### A search through crystals of three elements for a specific Debye temperature

Out of 12 crystals of three elements, the goal is one with a Debye temperature of 264.02 K, within 10.00 K. Candidates are calculated one after another with SevenNet-0 in SevenNet. Previous calculations have already provided the mean nearest-neighbour distance of all candidates, as shown here:

```
candidate,mean nearest-neighbour distance (Å)
Li4FeF7 (F-43m),1.88
Sr4Sb2O (I4/mmm),2.86
KMnF3 (cubic perovskite),2.31
MgAuSn (P6_3mc),2.80
BaSO4 (Cmcm),1.70
GaB3As4 (Pmm2),2.14
BaGeO3 (cubic perovskite),2.16
Al2CuIr (P3m1),2.49
SrPbF4 (R-3m),2.54
AlRu2Mo (P4/mmm),2.65
TiVSi4 (F222),2.53
In3SbAs2 (P3m1),2.70
```

What helps in picking candidates is that, for crystals of three elements, earlier results mostly pair a larger mean nearest-neighbour distance with a lower Debye temperature.

The first candidate is Li4FeF7, and its Debye temperature comes out at 343.83 K. We are above the target, so I chose GaB3As4, which has a larger mean nearest-neighbour distance (2.14 Å). The calculation gives 381.48 K. That goes against the rule of thumb: GaB3As4 is further from the target, so the mean nearest-neighbour distance alone doesn't decide it. To bring the value down, the next candidate needs a larger mean nearest-neighbour distance. That is Al2CuIr, with 2.49 Å, which gives 269.74 K. So this crystal is the one, found after three runs.